Search over biaxial strain in the (0001) plane for a set in-plane stress of GePbSe3 (P3m1)

The task is to find the biaxial strain in the (0001) plane for which the in-plane stress of GePbSe3 (P3m1) equals −1.6 GPa, allowing 0.2 GPa. Runs are done with rVV10 in the unnamed plane-wave code. Possible settings for the runs: -3, -1.5, +1.5 and +3 % only.

Run 1, at +3 %, gives 1.6 GPa. The result is too high, and more stretching needs more tensile stress. Moved to −1.5 % accordingly, which gives −0.9 GPa.

A straight line through the last two runs reaches the target at about −2.8 %. Nearest available setting is −3 %, which gives −1.7 GPa. Inside the tolerance, so search finished. Total: three runs.

The table below gives every run, in the order carried out.

| strain (%) | in-plane stress (GPa) |
|---|---|
| 3 | 1.6 |
| −1.5 | −0.9 |
| −3 | −1.7 |